### Dependence of the volume per atom of Ba2NF (P-3m1) on biaxial strain in the (0001) plane

At which biaxial strain in the (0001) plane does the volume per atom of Ba2NF (P-3m1) equal 24.0 Å³, within 0.1 Å³? The question is answered by PBE calculations in VASP 6.6.1. The setting can take only the values 0, +1.5, +3 and +4.5 %, and no others are available for calculation.

The initial run is made at 0 % and gives 22.8 Å³. At this stage the result was too low. It is known that stretching a crystal usually gives it more volume. Accordingly, the search moved to +3 %, where the calculated value was 24.0 Å³. As this is within the tolerance of the target value, no further runs were made. The search required two runs.